**Finding the pressure at which GaInSbAs (R3m) reaches a target maximum zone-centre phonon frequency without LO shift**

The task is to bring the maximum zone-centre phonon frequency without LO shift of GaInSbAs (R3m) to 227.5 cm⁻¹, within 2.0 cm⁻¹, by changing the pressure. Each run is a PET-OMat-S calculation in UPET 0.3.1. We can only run the calculation at 0, 2, 4 and 6 GPa. No other settings are available.

The first run, at 4 GPa, gives 251.6 cm⁻¹. We are above the target. To find the direction, we also run at 6 GPa. This gives 262.0 cm⁻¹. By a straight line through the last two runs, the target lies near -0.6 GPa. The nearest setting is 0 GPa. It yields 228.6 cm⁻¹. The value matches 227.5 cm⁻¹ within the tolerance, and no further run is needed.